## Screening crystals of 5 elements by effective electron mass

The task is to find which of 15 crystals of 5 elements has an effective electron mass of 2.2 mₑ, to within 0.1 mₑ. We work through the candidates one by one. The calculations use LDA in GPAW 26.7.0. For each candidate, the band gap is already known from earlier calculations. The table shows these values.

```
candidate,band gap (eV)
CsZnBAs2O8 (P-1),3.629
Sc4ZrHfSi2O14 (Cm),4.626
KBaZrNbO6 (F-43m),2.324
BaCaScTaO6 (F-43m),3.086
BaSrZnMoO6 (R-3m),2.068
ZrHf2Si2SnO12 (C2),3.765
Ca2MgCdSi4O12 (C2),4.276
SrCaZrTiO6 (P-42c),2.840
Zn8Cd2Te3Se4S3 (Pm),0.577
SrHfTiPbO6 (I-4),2.466
Zn8Cd2TeSe4S5 (Pm),0.888
Ba4Hf2TiPbO12 (I4/mmm),2.200
BaSrHfSnO6 (P4mm),2.781
MgZnGaAgS4 (I-4),1.775
Zn5CdTeSe3S2 (Cm),0.610
```

Among crystals of 5 elements, a larger band gap mostly goes with a larger effective electron mass. This is known from earlier results. It guided my choice.

We start with ZrHf2Si2SnO12. The result is 0.9 mₑ. This is too low. So we pick a crystal with a larger band gap: Sc4ZrHfSi2O14, with 4.626 eV. It gives 2.2 mₑ. This is within the tolerance of the target. So this is the crystal we were looking for.